### A screen of crystals of space group P-3m1 that contain copper for a chosen bulk modulus

To find which of 10 crystals of space group P-3m1 that contain copper reaches a bulk modulus of 115.08 GPa within 5.00 GPa, the candidates are calculated in turn with PBEsol in VASP. The following table gives the volume per atom of the candidates, as obtained in earlier calculations.

| candidate | volume per atom (Å³) |
|---|---|
| Co2Cu | 10.680 |
| Li2CuBr3 | 19.310 |
| ScGaCu2O4 | 11.791 |
| CuPdSb2 | 19.615 |
| ScAlCu2O4 | 11.276 |
| Al2Cu | 14.368 |
| Al3Cu2 | 14.532 |
| ScInCu2O4 | 13.131 |
| NiCu2Ag | 12.560 |
| Li2CuI3 | 24.353 |

Among crystals of space group P-3m1 that contain copper, a larger volume per atom has mostly gone with a lower bulk modulus in earlier results. This trend guides the choice of candidates.

Starting with ScInCu2O4, the calculated bulk modulus is 141.22 GPa. Since the value is too high, a candidate with a larger volume per atom is chosen next. This is Al3Cu2, whose volume per atom is 14.532 Å³, and its result is 111.77 GPa. This value matches 115.08 GPa within the tolerance, so this crystal is the one that was looked for.